Calculations with r2SCAN in the unnamed code determine the share of Ti replaced by Nb at which the lattice parameter a of TiB2 (P6/mmm) comes to 3.031 Å, within 0.001 Å. The available settings are limited to 0, 4.17, 6.25 and 12.5 %.

The first run, at 0 %, gives 3.025 Å. The starting setting lay at the limit of the range, and its value was below the target. All remaining candidates lay on one side of it. 4.17 % was tried next and gave 3.029 Å. A linear estimate from the last two results puts the target near 6.3 %. The closest setting is 6.25 %, which gives 3.031 Å. This is within the tolerance. The search ends after three runs.